Finding the pressure at which MnFeNi6 (P4/mmm) reaches a target density

To locate the pressure at which MnFeNi6 (P4/mmm) attains a density of 9.077 g/cm³ within 0.020 g/cm³, we performed PBEsol calculations in VASP 6.6.1 at several settings. Within the present set of calculations, the setting can take only the values 0, 2.5, 5 and 10 GPa, and values in between are not accessible.

Starting at 10 GPa, we obtain 9.361 g/cm³. As the current result is too high and pressure raises the density, the search continues on the side this indicates, with 5 GPa. That run gives 9.171 g/cm³. Drawing a straight line through the two most recent results, we estimate that the target is reached near 2.5 GPa. We therefore run at 2.5 GPa, the closest available setting, and obtain 9.070 g/cm³. This lies within the tolerance around the target of 9.077 g/cm³, so the search ends here after three runs.